Screening of crystals that contain copper for formation energy

For 10 crystals that contain copper, the question is which one reaches a formation energy of -1.3597 eV/atom within 0.0400 eV/atom. One candidate after another is calculated with PBEsol, using VASP 6.6.1. Each candidate's mean atomic mass, known beforehand, is given in the following table.

| candidate | mean atomic mass (u) |
|---|---|
| Cu2HgGeTe4 (I-42m) | 113.84 |
| CuSnO3 (R3c) | 46.05 |
| Rb2Cu2TeSe (P4mm) | 84.10 |
| KLi2CuO2 (I4mm) | 24.75 |
| InNi2Cu (I4/mmm) | 73.94 |
| VCu3Se2S2 (Cmm2) | 57.96 |
| Al2CuAgTe4 (Aem2) | 91.97 |
| Al8CoCu3 (C2) | 38.79 |
| AlCuIr (Fmmm) | 94.25 |
| TiGaCu2 (Heusler) | 61.17 |

Among crystals that contain copper, a higher mean atomic mass has mostly gone with a higher formation energy in earlier results. The choice of candidate follows this.

Calculation begins with Cu2HgGeTe4, which gives -0.0868 eV/atom. The value is above the target. Moving to a lower mean atomic mass, the search turns to Al8CoCu3 (38.79 u), which gives -0.2401 eV/atom. This is too high, so a crystal with a lower mean atomic mass comes next: KLi2CuO2, whose mean atomic mass is 24.75 u. It gives -1.3417 eV/atom. In total three runs were needed to find the crystal that was looked for.